At which pressure does the volume per atom of CoNi3Si8 (Pmmm) reach 12.4 Å³, within 0.1 Å³? PBEsol calculations in VASP answer this. You can run the calculation at 0, 5, 10 and 15 GPa, but at no other setting.

The run at 10 GPa comes first and returns 12.1 Å³.

The current result is too low. Because pressure lowers the volume per atom, the step goes to 5 GPa. It gives 12.4 Å³. That meets the target 12.4 Å³ within the tolerance. Search complete after two runs.